Which of 10 point defects in crystals that contain caesium has a change in volume per atom of -0.970 %, within 0.200 %? The change in volume per atom is calculated for one candidate at a time with PET-OMAD-S in UPET. The table below lists the distance to the site's neighbours of each candidate, taken from earlier calculations.

| candidate | crystal structure | defect | mean distance to neighbours (Å) |
|---|---|---|---|
| CsCu4S3 | P4/mmm | 8.33% Cl | 2.8066 |
| Cs2GeCS | P-6m2 | Sb-doped, cell of 35 atoms | 2.3753 |
| CsBi2 | cubic Laves | Ge-doped, cell of 24 atoms | 3.2362 |
| CsRb3 | Fm-3m | K-doped, cell of 32 atoms | 4.7084 |
| CsRbSb2O6 | Fm-3m | 25% Sn | 2.1023 |
| CsMo3Se3 | P6_3/m | Cl-doped, cell of 28 atoms | 2.6003 |
| CsH | rock salt | Rb-doped, cell of 54 atoms | 3.0374 |
| CsGeBr3 | R3m | Al-doped, cell of 35 atoms | 2.5305 |
| CsSi | I4_1/acd | K-doped, cell of 32 atoms | 3.7480 |
| Cs2YAgCl6 | Fm-3m | Cu-doped, cell of 40 atoms | 2.9003 |

Earlier results for point defects in crystals that contain caesium show that those with a larger distance to the site's neighbours mostly have a smaller change in volume per atom. This guides the choice of candidates.

First comes CsCu4S3 with 8.33% Cl, whose change in volume per atom comes out as 3.036 %. Since the result is too high, the next candidate has a larger distance to the site's neighbours. K-doped CsRb3, with 4.7084 Å, gives -2.263 %. This is too low, so a crystal with a smaller distance to the site's neighbours comes next: K-doped CsSi, whose distance to the site's neighbours is 3.7480 Å. It gives -0.913 %. Since the result falls within the tolerance of the target, this crystal is the answer and the search ends.